The goal is to find the share of N replaced by C that gives TaNbN2 (Pm) a formation energy of -0.920 eV/atom, within 0.030 eV/atom. Calculations with MACE-MPA-0 in MACE 0.3.16 are used for this. Runs are possible only at the following settings: 0, 16.7, 66.7, 83.3 and 100 %.

I started at 83.3 %. This gives -0.276 eV/atom. This value is too high. One run does not show which way to go. So a second run is made at 16.7 %. It gives -0.858 eV/atom. The last step was in the right direction. More of the same change is needed. The run at 0 % gives -1.003 eV/atom. The target of -0.920 eV/atom cannot be met with the available settings. It lies between the results of the neighbours 0 % and 16.7 %. Both results are outside the tolerance. The nearest is 16.7 %, at -0.858 eV/atom. The target would be reached at about 10 % on a straight line between them.

The table below lists all runs described above, in the order they were made.

| share replaced (%) | formation energy (eV/atom) |
|---|---|
| 83.3 | -0.276 |
| 16.7 | -0.858 |
| 0 | -1.003 |